## Tuning the band gap of Se (P3_221) through the biaxial strain in the (0001) plane

The aim of this part of the work was to locate the biaxial strain in the (0001) plane for which the band gap of Se (P3_221) equals 0.45 eV within a tolerance of 0.01 eV. The calculations were carried out with LDA in Elk 10.4.9. Prior to these calculations, the crystal structures were relaxed with PBE+D3(BJ). Since runs are possible only at -1, -0.5, 0, +0.5 and +1 %, the answer is restricted to these values.

An initial calculation at 0 % yields 0.37 eV. This value is too low, and since a single run does not show in which direction to proceed, a second calculation was performed at −1 %, giving 0.27 eV. From a linear estimate through the previous two runs, the target should lie at about +0.80 %. The closest setting that can be used is +1 %, and it gives 0.45 eV. This value lies within the tolerance, so the search was complete after three runs.